Using mBJ in VASP 6.6.1, runs at several settings of pressure are made until the minimum direct gap of NaLaSn2O6 (Fm-3m) lies within 0.010 eV of 3.087 eV. The crystal structures were relaxed beforehand with another method, r2SCAN. Results can be obtained for 0, 2.5, 5, 7.5 and 10 GPa, and for no other settings.

To begin, 10 GPa is tried, giving 3.261 eV. Result of the first run: too high, at an extreme setting. That leaves the settings on one side only. Next: 7.5 GPa, which gives 3.193 eV. By a linear estimate from the last two runs, the target lies near 3.6 GPa. The closest setting available, 2.5 GPa, gives 3.048 eV. From the last two runs, a linear estimate gives about 3.8 GPa. Of the settings available, 5 GPa is nearest: 3.122 eV. Final answer: none of the settings works. The results for 2.5 GPa and 5 GPa, two neighbouring settings, bracket the target of 3.087 eV, but both lie outside the tolerance. The best is 5 GPa, with 3.122 eV. Linear interpolation reaches the target at roughly 3.8 GPa.